# Finding the biaxial strain in the (10-10) plane at which CdS (P6_3mc) reaches a target volume per atom

The task is to find the biaxial strain in the (10-10) plane at which CdS (P6_3mc) has a volume per atom of 24.926 Å³, to within 0.020 Å³. Calculations with PBEsol, performed in VASP, provide the answer. Each run must use one of the following settings: 0, +0.5, +1 and +1.5 %.

The first run, at 0 %, gives 24.805 Å³. It is known that stretching a crystal usually gives it more volume. With the present value too low, the search therefore continues with +1 %, and the result is 25.020 Å³.

A linear estimate from the last two runs places the target near +0.56 %. We therefore run at +0.5 %, the closest setting available, and obtain 24.917 Å³. The result falls within the tolerance, and the search stops after three runs.